**Finding the pressure that gives Rb2WCl6 (Fm-3m) a chosen volume per atom**

We asked at which pressure the volume per atom of Rb2WCl6 (Fm-3m) reaches 28.5 Å³, to within 0.2 Å³, and answered this with MACE-MPA-0 calculations in MACE 0.3.16. The setting can take only the values 0, 0.5, 1, 1.5 and 2 GPa, and no other values were available for the calculations.

A first run at 0 GPa gives 30.4 Å³.

Our value is too high. We know that pressure lowers the volume per atom, so the next setting to try is 1 GPa, and it yields 28.4 Å³.

The result falls within the tolerance, which completes the search after two runs.

If one interpolates between the runs, 28.5 Å³ is reached exactly at roughly 0.950 GPa.